## Searching crystals that contain hafnium for a target band gap

Using PBE in Quantum ESPRESSO, we look through 10 crystals that contain hafnium one by one for a band gap of 3.04 eV, within 0.10 eV.

Earlier calculations give the following mean nearest-neighbour distances for the candidates.

```
candidate,mean nearest-neighbour distance (Å)
Zr4HfSe10 (R-3m),2.804
ZrHfAsC (P3m1),2.448
BaHfSnPbO6 (I-4),2.221
Zr2HfNi3Sn3 (Imm2),2.655
Zr2Hf3N5 (Immm),2.270
ZrHfPb2O6 (P4/mmm),2.257
HfTiO4 (P4/mmm),2.134
Hf3VB4 (Pm),2.132
HfSi3O8 (P2),1.791
HfSi2GeO8 (Cm),1.819
```

Earlier results for crystals that contain hafnium show that those with a larger mean nearest-neighbour distance mostly have a smaller band gap, which guides the choice.

A first calculation, for ZrHfPb2O6, yields a band gap of 2.36 eV. The value falls short of the target, which points to a smaller mean nearest-neighbour distance. The next candidate is Hf3VB4, with 2.132 Å, giving 0.00 eV. For Hf3VB4, the result moves away from the target, which the rule of thumb did not lead us to expect. Other factors besides the mean nearest-neighbour distance must play a part, so the search goes on. Since the value is too low, a crystal with a smaller mean nearest-neighbour distance comes next. That is HfSi3O8, at 1.791 Å, and it yields 4.77 eV. The last two results, taken on a straight line, reach the target at a mean nearest-neighbour distance of approximately 1.915 Å. The candidate closest to this value is HfSi2GeO8 (1.819 Å), for which the result is 3.05 eV. The result meets the target of 3.04 eV, so this is the crystal we wanted.